## Target volume per atom for NiCuRu (Imm2): search over pressure

At which pressure does the volume per atom of NiCuRu (Imm2) come to 11.832 Å³, within 0.020 Å³? Calculations with rev-vdW-DF2 in CP2K are used to answer this. Runs can be performed at 0, 2.5, 5, 7.5 and 10 GPa, and at no other setting.

At 0 GPa, the first run yields 12.213 Å³. It is known that pressure lowers the volume per atom. As the value was too high, the search moved to 2.5 GPa, and the result was 12.078 Å³. A linear estimate based on the last two runs points to about 7.1 GPa, and the nearest available setting, 7.5 GPa, yields 11.829 Å³. The result agrees with the target of 11.832 Å³ within the tolerance, so no further runs were made.